## Selecting from crystals of space group P2_1/m by band gap

MS2 calculations in VASP, one candidate at a time, are used to find which of 10 crystals of space group P2_1/m has a band gap of 3.4 eV to within 0.2 eV. The crystal structures had been relaxed with PBEsol before these calculations. Candidates with their known mean atomic mass:

```
candidate  mean atomic mass (u)
CsKPbO3                   71.20
Ni2SiGe                   54.53
AgBi2S3Br                100.27
ZrHfO4                    55.62
Ge2SnN4                   45.71
Si2GeN4                   26.40
Ge2SiN4                   32.77
NaHO                      13.33
GeSnO4                    42.56
PtIrSiGe                 122.00
```

Earlier results for crystals of space group P2_1/m show that those with a higher mean atomic mass mostly have a smaller band gap. This guides the choice of the next candidate.

1. Starting with GeSnO4: 1.7 eV.
2. To bring the value up, NaHO is chosen for its lower mean atomic mass (13.33 u). Result: 3.4 eV.

This crystal meets the target within the tolerance. The search stops here.